The task is to set the pressure so that the lattice parameter a of Al4TeSeS2 (P3m1) is 3.7424 Å, give or take 0.0060 Å. We use rVV10 calculations in VASP 6.6.1. Only the following settings are possible for the runs: 0, 1.5, 3 and 6 GPa.

The first result, at 0 GPa, is 3.8025 Å. The value so far is too high. We know that pressure usually shortens the lattice parameters. So the next run used 3 GPa. It gave 3.7384 Å. This result is within the tolerance. The search took two runs in total. To reach exactly 3.7424 Å, interpolation between the runs suggests a setting of about 2.81 GPa.